To find the biaxial strain in the (0001) plane that brings the minimum direct gap of GaN (wurtzite) to 2.973 eV (within 0.010 eV), I ran a series of G0W0@PBE calculations in VASP. Before these calculations, the geometries had already been relaxed with PBEsol. Keep in mind that I can only compute at -1, -0.5, 0, +0.5 and +1 %.

At 0 % the first calculation gives 3.130 eV. This is above the target, but one run isn't enough to know where to go, so the second run was at -0.5 %, giving 3.160 eV.

That moves the value the wrong way, so I went to +0.5 % instead. The result is 3.060 eV. The straight line through the last two results hits the target around +1.37 %. The closest setting is +1 %, and that gives 2.973 eV. That meets the target within the tolerance, after four runs.

To sum up, here is each run in the sequence I carried them out:

```
strain (%)  minimum direct gap (eV)
0                             3.130
-0.5                          3.160
0.5                           3.060
1                             2.973
```